The aim is to find, among 9 films that contain zinc, one with an electron affinity of 3.256 eV, within 0.060 eV. Candidates are calculated one at a time with LDA in SIESTA. Before these calculations, all structures were relaxed with r2SCAN.

Each candidate's band gap, known from earlier calculations, is given in the following table.

\begin{tabular}{lrrr}
\hline
candidate & crystal structure & film & band gap (eV) \\
\hline
MgZnCd3Te5(11-20) & R3m & 4.5 Å & 2.4 \\
ZnCd4Te4Se(11-20) & R3m & 6.7 Å & 1.5 \\
Mg2Zn2CdTe5(010) & Imm2 & 4.4 Å & 2.3 \\
ZnCdTe2(11-20) & P3m1 & 13.3 Å & 1.5 \\
ZnSiN2(100) & Pna2\_1 & 13.1 Å & 2.2 \\
Zn2SiO4(010) & Pbam & 4.7 Å & 2.0 \\
InGaZnO4(11-20) & R3m & 8.2 Å & 1.5 \\
ZnCdSeS(010) & Pmc2\_1 & 14.1 Å & 1.4 \\
Zn2CdHg3Se3S3(10-10) & P31m & 18.5 Å & 0.8 \\
\hline
\end{tabular}

Guiding the choice here is a trend from earlier results for films that contain zinc, in which a larger band gap mostly comes with a smaller electron affinity. The search begins with Zn2CdHg3Se3S3(10-10), which gives 4.777 eV. Since the result is too high, ZnSiN2(100) is chosen for its larger band gap (2.2 eV). It gives 3.414 eV. A straight line through the last two results puts the target at a band gap of about 2.4 eV. Of those left, MgZnCd3Te5(11-20) comes nearest (2.4 eV), and it gives 3.299 eV. Here the result falls within the tolerance, identifying this crystal as the one looked for.